The question was at which pressure the band gap of TaCu3As2I2 (Cmm2) comes to 0.41 eV, within 0.02 eV. I answered it by calculations with PBEsol in GPAW. As it stands, we can compute results at 0, 1.5, 3 and 6 GPa and at no other settings.

The first run, at 3 GPa, gave 0.20 eV. Since the value was too low and the direction was not yet known, I made a second run at 6 GPa, obtaining 0.00 eV. A linear estimate from the last two runs places the target at about -0.1 GPa. I ran the nearest available setting, 0 GPa, and obtained 0.42 eV. At 0 GPa the value of 0.42 eV meets the target of 0.41 eV, and the search was complete after three runs.